**A scan over the strain along [0001] under uniaxial stress to reach a wanted mean nearest-neighbour distance for Sc3AlO6 (R3)**

The question here is at which strain along [0001] under uniaxial stress the mean nearest-neighbour distance of Sc3AlO6 (R3) reaches 1.990 Å, within 0.001 Å. We answer it with rigid-ion Morse calculations in LAMMPS. Runs can be done at -3, -1.5, 0, +1.5 and +3 %, but not at any setting in between or beyond.

The search begins at 0 %, with a result of 1.996 Å. So far the value is too high. Since stretching a crystal usually moves its atoms apart, the next setting to try is -1.5 %, which gives 1.994 Å. A linear estimate from the last two runs points to about -4.5 %. We use -3 %, the nearest setting we can run, and obtain 1.991 Å. That is close enough to the target of 1.990 Å, so the search ends after three runs.